The aim was a minimum direct gap of 2.461 eV for WMoO6 (single layer), to within 0.020 eV, by adjusting the strain along a shortest lattice vector under uniaxial stress. The calculations used PBE in Quantum ESPRESSO. The available settings are limited to -2.4, -1.2, 0, +1.2 and +2.4 %, so the answer has to be taken from among these.

At +2.4 %, the calculation gives 1.994 eV. An extreme setting was used first, and the value it produced is too low. The remaining options are all on one side, so the next run is at +1.2 %, with the result 2.126 eV. Drawing a straight line through the two most recent points puts the target near -1.8 %, so the next run is at -2.4 %, the closest setting available, and it yields 2.472 eV. With the result inside the tolerance, the search stops at this point.